**Adjusting the pressure to set the band gap of AlB5N6 (P3m1)**

For AlB5N6 (P3m1), the aim was to find the pressure at which the band gap came to 3.00 eV, to within 0.01 eV. This was done by calculations with LDA, using ABINIT. All structures used here had first been relaxed with PBEsol. Only the settings 0, 3, 6 and 9 GPa were open to calculation.

The value obtained in the first run, at 0 GPa, was 3.09 eV. The first run used the extreme setting at one end of the available range, and its value was already too high. Only settings on one side of it could therefore bring the value down, and the next run used 6 GPa, which gave 3.00 eV. Since the value was within the tolerance, the search concluded, having required two runs in all.